Using PBEsol in VASP, we searched for the pressure at which ScInW2O8 (P-3m1) has a mean nearest-neighbour distance of 1.8691 Å, within 0.0010 Å. Only 0, 2, 4, 6 and 8 GPa are available as settings for the runs.

The run at 0 GPa gives 1.8990 Å. The current result is too high. Because pressure usually brings the atoms closer together, the search moved to 2 GPa, which gave 1.8870 Å. The step was in the right direction but too short. A run at 4 GPa gives 1.8784 Å.

The linear estimate is 6.2 GPa. The nearest setting we can use is 6 GPa. It gives 1.8715 Å. We went further in the same direction, to 8 GPa. This gives 1.8657 Å. No available setting reaches 1.8691 Å within the tolerance. The two neighbouring settings 6 GPa and 8 GPa give results on either side of it. Of these, 6 GPa is closer, with 1.8715 Å. Linear interpolation places the target at about 6.8 GPa.